The question addressed here is what pressure gives TiAl (P4/mmm) a shortest interatomic distance of 2.755 Å, allowing a deviation of 0.007 Å. It is answered by calculations with r2SCAN in the unnamed code. The available settings are limited to -2, -1, 0, 0.9, 2.1, 4.5, 9, 15 and 22.5 GPa.

Starting at 0 GPa, the calculation returns 2.813 Å. The result up to this point is too high. Given that pressure usually brings the atoms closer together, the setting 4.5 GPa is taken next, and it gives 2.781 Å. According to a straight line through the last two values, the target should be met at roughly 8.16 GPa. The run at 9 GPa, the nearest setting available, gives 2.753 Å. This agrees with the target of 2.755 Å within the tolerance, and the search ends after three runs.